### Which of the crystals that contain phosphorus reaches the wanted band gap

Out of 10 crystals that contain phosphorus, one with a band gap of 1.992 eV is sought, within 0.080 eV. Each candidate is calculated in turn with rSCAN in GPAW. The structures were relaxed with a different method, PBEsol, before these calculations. The candidates and their known mean atomic masses are as follows.

| candidate | mean atomic mass (u) |
|---|---|
| AlGa5P6 (Cm) | 47 |
| RbK3ZnP2 (R3m) | 47 |
| Al3GaP4 (P-43m) | 34 |
| GaP (wurtzite) | 50 |
| GaAlP2 (P3m1) | 40 |
| GaInSbP (P3m1) | 84 |
| Al4AsP3 (P-4m2) | 34 |
| LaP (rock salt) | 85 |
| Ga4SbAsP2 (Cm) | 67 |
| Al3Ga2InP6 (Cm) | 43 |

Earlier results for crystals that contain phosphorus show that those with a higher mean atomic mass mostly have a smaller band gap. This guides the choice of the next candidate.

For a start, AlGa5P6 is taken. Its band gap is 1.899 eV.

The value lies below the target, so the next candidate needs a lower mean atomic mass. GaAlP2, with 40 u, gives 1.840 eV.

The rule of thumb fails for GaAlP2, whose result moved away from the target. The mean atomic mass is only part of the picture. The search goes on. Since the value is too low, Al3GaP4 is chosen next for its lower mean atomic mass, 34 u. It gives 1.938 eV.

The result meets the target value 1.992 eV. This crystal is the one sought, found after three runs.